The aim here is to find the pressure that gives ZrTi2Si2Ge (Cmmm) a volume per atom of 14.646 Å³ within 0.080 Å³. All calculations were done with PBE in GPAW. Only 0, 5, 10 and 15 GPa can be used as settings.

At 0 GPa, the first calculation yields 16.339 Å³. The value so far is too high. Since pressure lowers the volume per atom, I moved to 5 GPa, which gave 15.657 Å³. The change was in the right direction but too small. Going further, to 10 GPa, gives 15.118 Å³. Drawing a straight line through the two most recent results puts the target at roughly 14.4 GPa. The nearest setting I can use is 15 GPa. It gives 14.667 Å³. The value is within the tolerance, so the search was complete after four runs.